## In4SeSO4 (P-6m2) and its density: a scan of biaxial strain in the (0001) plane

The density of In4SeSO4 (P-6m2) is calculated at several values of biaxial strain in the (0001) plane with PBEsol in VASP 6.6.1, until it reaches 6.95 g/cm³ to within 0.01 g/cm³. The settings open to calculation are limited to -1, -0.5, 0, +0.5 and +1 %.

Starting at -1 %, the result is 6.98 g/cm³.

At this stage the result is too high. It is known that stretching a crystal usually lowers its density, so the search moved to -0.5 %, which gave 6.95 g/cm³. This meets the target within the tolerance, so the search is complete after two runs.